Finding the biaxial strain in the (0001) plane that gives Al4Te2SeS (P3m1) a chosen volume per atom

Sought: the biaxial strain in the (0001) plane at which Al4Te2SeS (P3m1) has a volume per atom of 25.36 Å³, within 0.10 Å³. Calculations with PBE+D3(BJ) in VASP 6.6.1. Of all settings, only -3, -1.5, 0, +1.5 and +3 % can be used for runs.

First run at 0 % gives 26.59 Å³. Current value: too high. Because stretching a crystal usually gives it more volume, the search moves to −1.5 % and obtains 26.01 Å³. The last two runs, joined by a straight line, put the target near −3.2 %. At −3 %, the closest setting available: 25.42 Å³. The search is complete after three runs, as this result lies within tolerance.